Aim: find the pressure at which TaNbAl6 (C2/m) has a lattice parameter b of 3.791 Å, within 0.003 Å. Method: LDA, run in SIESTA. No setting other than 0, 2, 4 and 8 GPa can be run.

The search begins at 4 GPa, which gives 3.758 Å. So far the result is too low. It is known that pressure usually shortens the lattice parameters. The search therefore moves to 0 GPa, which gives 3.791 Å. That meets the target of 3.791 Å within the tolerance, so no further runs are needed.